# Locating a crystal with a set minimum direct gap among films with (100) faces

Which of 9 films with (100) faces has a minimum direct gap of 2.5 eV, within 0.1 eV? Candidates are run in turn with PBE in Quantum ESPRESSO.

Starting point: mean nearest-neighbour distance per candidate, from earlier calculations.

| candidate | crystal structure | film | mean nearest-neighbour distance (Å) |
|---|---|---|---|
| MgPbO2(100) | P4/nmm | 6.4 Å | 2.0714 |
| In2SeS(100) | Pmn2_1 | 4.1 Å | 2.5565 |
| AlInO3(100) | C2/m | 19.2 Å | 1.8602 |
| In3SbP2(100) | I-4m2 | 6.6 Å | 2.6270 |
| ZrTiO4(100) | I-4m2 | 7.8 Å | 1.9176 |
| MgZnO2(100) | Pmn2_1 | 9.9 Å | 1.9476 |
| Cd4PbSe5(100) | Imm2 | 4.4 Å | 2.6296 |
| AlIn4P5(100) | I-4 | 13.9 Å | 2.4946 |
| Zn2CdS3(100) | I-4m2 | 5.9 Å | 2.3541 |

Earlier results for films with (100) faces show that those with a larger mean nearest-neighbour distance mostly have a smaller minimum direct gap. This guides the choice of candidates.

Starting with MgZnO2(100), the calculated minimum direct gap is 2.1 eV. The result is too low. AlInO3(100), with a smaller mean nearest-neighbour distance (1.8602 Å), follows and gives 2.4 eV. That matches the target of 2.5 eV, so this crystal is the one sought. The search is complete after two runs.